## A search among crystals that contain tin for a wanted value of band gap

Which of the 13 crystals that contain tin has a band gap within 0.080 eV of 1.269 eV? I calculated the candidates in turn with r2SCAN+rVV10, using the unnamed code.

The table below gives the volume per atom of the candidates, taken from earlier calculations.

```
candidate   structure  volume per atom (Å³)
MgSnS2         P4/nmm                25.966
Ge2SnN4          Imma                10.932
GeSnTeSe           Pm                28.054
Pt2SnS6         P-3m1                20.143
Cd2SnO4          Pbam                12.548
SiGeSn2O8          P2                 9.958
K2SnPbBr6      P4/mmm                39.495
Ge2SnPbSe4         Pm                26.025
InNiSn         I4/mmm                19.098
SnTeO4           Pnma                16.808
SiSn2PbO8          P2                11.059
SnC           WC type                14.272
Sn2Te3Se         P3m1                30.404
```

The choice of the next candidate is guided by earlier results for crystals that contain tin, in which a larger volume per atom mostly coincided with a smaller band gap. The calculation for MgSnS2, the first candidate, gives 0.736 eV. The value is too low. Moving to a smaller volume per atom, the next candidate was Pt2SnS6, with 20.143 Å³, and it gave 0.779 eV. Since the result is below the target, I chose a crystal with a smaller volume per atom, namely SnC (14.272 Å³), which gave 0.000 eV. The rule of thumb failed for SnC, whose result lies further from the target. Clearly the volume per atom is not the only influence. Since the result is below the target, I chose a crystal with a smaller volume per atom, namely Ge2SnN4 (10.932 Å³), which gave 1.228 eV. This is the crystal in question, and the search ends after four runs.